I looked for the biaxial strain in the (0001) plane at which ScZnInO4 (R3m) has a mean nearest-neighbour distance of 2.0293 Å, within 0.0010 Å. The runs used PBEsol in Quantum ESPRESSO. We can only run it at -2, -1, 0, +1 and +2 %.

First I tried 0 %. The result was 2.0251 Å. The value is too low. From physics, stretching a crystal usually moves its atoms apart. So the next run uses +1 %. The result is 2.0323 Å. The search ends without a match. The target of 2.0293 Å lies between the results for 0 % and +1 %, which are neighbouring settings. Both miss the tolerance. +1 % comes closest, with 2.0323 Å. A line between the two points gives about +0.6 %.